This entry determines the biaxial strain in its plane at which the mean nearest-neighbour distance of MgZnAsCl (single layer) reaches 2.474 Å, within 0.001 Å, using PET-OMAD-S+D3(BJ) calculations in UPET. The data cover the settings -0.5, 0, +0.5 and +1 % and no others.

A first calculation at 0 % returns 2.460 Å.
At this point the value is too low. From physics, stretching a crystal usually moves its atoms apart, so +0.5 % comes next, with a result of 2.467 Å.
The last two runs, joined by a straight line, point to roughly +1.00 %. +1 % is the closest setting available and yields 2.474 Å.
The search is complete after three runs, since the result lies within the tolerance.